A value of the biaxial strain in the (0001) plane is sought for which ScZnGaO4 (R3m) has a density of 5.242 g/cm³, within 0.008 g/cm³. The density is calculated with LDA using CP2K. The available settings are restricted to -0.75, 0, +0.75 and +1.5 %.

The search is begun at 0 %, where 5.267 g/cm³ is found. A value that is too high has been obtained up to this point. Given that stretching a crystal usually lowers its density, the next run is made at +0.75 %. The result is 5.225 g/cm³. The search ends without a suitable setting. The neighbouring settings 0 % and +0.75 % give results on either side of the target, 5.242 g/cm³, and both lie outside the tolerance. The nearest result, 5.225 g/cm³, belongs to +0.75 %. Linear interpolation places the target at about +0.45 %.